The target is a maximum zone-centre phonon frequency without LO shift of 241.0 cm⁻¹, within 4.0 cm⁻¹. The candidates are 11 crystals that contain gold. One candidate at a time is calculated with PBE+D3(BJ) in CP2K 2026.2.

The following table shows the mean nearest-neighbour distance for each candidate. The values come from earlier calculations.

```
candidate           mean nearest-neighbour distance (Å)
Ag3Au (Cu3Au type)                               2.8792
AuBr (I4_1/amd)                                  2.4494
AgAu (P4/mmm)                                    2.8525
CdAu (CsCl type)                                 2.8878
SrAu2 (P6/mmm)                                   2.9440
CuAuSn8 (C222)                                   2.8178
InAuSb2 (R3m)                                    2.7260
Au2ICl (Amm2)                                    2.5682
ZnAu (CsCl type)                                 2.7191
Au2IBr (Amm2)                                    2.6302
LiAu2 (P6/mmm)                                   2.7007
```

For crystals that contain gold, the mean nearest-neighbour distance and the maximum zone-centre phonon frequency without LO shift tend to move in opposite directions. A larger mean nearest-neighbour distance usually means a lower maximum zone-centre phonon frequency without LO shift. The search uses this pattern. For ZnAu, the first candidate, the maximum zone-centre phonon frequency without LO shift is 159.0 cm⁻¹. A result that is too low calls for a smaller mean nearest-neighbour distance. The candidate Au2ICl has 2.5682 Å. It yields 238.2 cm⁻¹. This is the crystal sought. The search stops after two runs.